**Finding the pressure that gives GeBiSbSe4 (I-4m2) its target mean nearest-neighbour distance**

Goal: find the pressure at which the mean nearest-neighbour distance of GeBiSbSe4 (I-4m2) reaches 2.7150 Å, within 0.0040 Å. We run LDA calculations in CP2K. The setup allows runs at 0, 1.5, 3, 4.5 and 6 GPa and at no other settings.

We start at 0 GPa and get 2.7779 Å.

The value so far is too high. Since pressure usually brings the atoms closer together, the next run moves to 1.5 GPa, which gives 2.7584 Å.

We fit a straight line to the last two runs, which hits the target near 4.8 GPa. The run at 4.5 GPa, closest to that, gives 2.7162 Å.

The result falls within the tolerance, and the search ends.

The following table collects the runs above in chronological order.

| pressure (GPa) | mean nearest-neighbour distance (Å) |
|---|---|
| 0 | 2.7779 |
| 1.5 | 2.7584 |
| 4.5 | 2.7162 |